Question: which of 15 lead-doped crystals that contain selenium has a change in volume per atom of 3.7 %, within 0.1 %? The change in volume per atom is calculated with r2SCAN+rVV10 in the unnamed code, one candidate at a time. Earlier calculations already provide the distances to the site's neighbours of the candidates, shown here:

| candidate | crystal structure | defect | mean distance to neighbours (Å) |
|---|---|---|---|
| TiSe2 | CdI2 type | Pb-doped, cell of 27 atoms | 2.7810 |
| HgSe | P3_221 | Pb-doped, cell of 24 atoms | 2.9713 |
| SrYCuSe3 | Cmcm | Pb-doped, cell of 36 atoms | 2.8940 |
| Cu2ZnSnSe4 | I-42m | Pb-doped, cell of 40 atoms | 2.6985 |
| CdAg2SnSeS3 | Cm | Pb-doped, cell of 32 atoms | 2.8626 |
| GaTlSeS | P-6m2 | Pb-doped, cell of 32 atoms | 2.9517 |
| Sb2Te2Se | R-3m | Pb-doped, cell of 35 atoms | 3.1096 |
| In3AgP2Se2 | P-4m2 | Pb-doped, cell of 32 atoms | 2.6998 |
| Hf2SnSe3S3 | P3m1 | Pb-doped, cell of 36 atoms | 2.6757 |
| Ga2In2Se3S | P3m1 | Pb-doped, +1% biaxial strain in the (0001) plane, cell of 32 atoms | 2.8226 |
| Sb2TeSe2 | R3m | Pb-doped, cell of 35 atoms | 3.0455 |
| Bi3SbTe5Se | Cm | Pb-doped, cell of 40 atoms | 3.1837 |
| BiSbTe2Se | P1 | Pb-doped, cell of 30 atoms | 3.1009 |
| Cu3PSe4 | Pmn2_1 | Pb-doped, cell of 32 atoms | 2.9168 |
| InSe | R3m | Pb-doped, cell of 28 atoms | 2.8059 |

Since a larger distance to the site's neighbours has mostly meant a smaller change in volume per atom for lead-doped crystals that contain selenium in earlier results, the next candidate is picked by its distance to the site's neighbours. The first candidate, Pb-doped Bi3SbTe5Se, gives 0.0 %. To go up, the next choice is Pb-doped TiSe2, whose distance to the site's neighbours of 2.7810 Å is smaller. It gives 3.7 %. This crystal fits the target, so the search stops here.